### Finding the thickness of a film with (110) faces that gives NbN (I4_1md) a set mean nearest-neighbour distance

At which thickness of a film with (110) faces would the mean nearest-neighbour distance of NbN (I4_1md) come to 2.112 Å, within 0.002 Å? We answered this with PBEsol runs in Quantum ESPRESSO. The available runs covered 4.1, 5.1, 6.1 and 7.1 Å and no other settings.

At 6.1 Å, the first result was 2.121 Å. The result exceeded the target. To find the direction, a second run followed at 4.1 Å, which gave 2.075 Å. With the target between the values at 4.1 Å and 6.1 Å, the next choice was 5.1 Å. This gave 2.111 Å. The value was within the tolerance, which ended the search.